Among 9 crystals of space group P6_3/mmc, one is sought whose minimum direct gap is 1.2 eV within 0.1 eV. Calculations with HSE06 in the unnamed plane-wave code are run on one candidate after another. Before the calculations, each structure was relaxed with r2SCAN.

The table below gives the mean atomic mass of each candidate, which is known beforehand.

```
candidate,mean atomic mass (u)
LiScO2,21
AlCuO2,31
AlCuSe2,62
Ga2O3,37
YNbN2,52
CuScO2,35
BaPdS3,68
YAgO2,57
SrCuAs,75
```

We can use a trend seen before in crystals of space group P6_3/mmc: a higher mean atomic mass mostly comes with a smaller minimum direct gap. It points to the next candidate. For LiScO2, the first candidate, the calculation gives 5.3 eV. The result is too high. We move to BaPdS3, whose mean atomic mass is higher at 68 u, and get 1.2 eV. This is the crystal we were looking for, so the search stops here.